**Finding the biaxial strain in the (110) plane at which InCuTe2 (I-42d) attains a chosen volume per atom**

The aim here is to find at which biaxial strain in the (110) plane the volume per atom of InCuTe2 (I-42d) comes to 31.57 Å³, within 0.05 Å³. I answer this with PBE calculations in VASP 6.6.1. Calculations can be carried out only at the following settings: 0, +0.75, +1.5 and +2.25 %.

The initial calculation at 0 % resulted in 31.30 Å³. The value obtained so far was too low. Since stretching a crystal usually gives it more volume, I chose +1.5 % as the next setting, which gave 31.90 Å³. A straight line through the last two runs reaches the target at about +0.68 %. The nearest available setting is +0.75 %, which gave 31.59 Å³. This is close enough to 31.57 Å³ to fall within the tolerance, so no further runs were needed.

The complete sequence of runs described above is listed in the following table.

```
strain (%)	volume per atom (Å³)
0	31.30
1.5	31.90
0.75	31.59
```